For SiPbC2 (P3m1), the question is which share of Si replaced by Ge gives a lattice parameter a of 3.44 Å within 0.01 Å. It is answered with PBE calculations, run in CP2K. Runs are possible at 0, 33.3, 66.7 and 100 %, and not at any setting in between.

The first run, at 100 %, gives 3.54 Å. The first run used a setting at one end of the available range, and its result was too high. Only settings on one side of it remain, so the next run uses 33.3 %, which gives 3.47 Å.

The last two results, joined by a straight line, reach the target at about 5 %. A run at 0 %, the nearest setting, gives 3.43 Å. Since this falls within the tolerance, the search is complete after three runs.